The aim is a density of 4.09 g/cm³ for Si5Ge3C4 (Pm), within 0.01 g/cm³, and the biaxial strain in the (100) plane needed for it is determined by calculation (r2SCAN, VASP). Calculations can be carried out only at the following settings: -1.6, -0.8, 0, +0.8 and +1.6 %.

A first run was made at +1.6 %, giving 4.06 g/cm³. The result so far is too low. Given that stretching a crystal usually lowers its density, the appropriate next setting is 0 %, and the value obtained with it is 4.13 g/cm³.

According to a straight line through the last two points, the target lies at about +0.91 %. A run at the nearest setting, +0.8 %, yielded 4.09 g/cm³. This agrees with the target of 4.09 g/cm³ within the tolerance. The search is therefore completed, after three runs.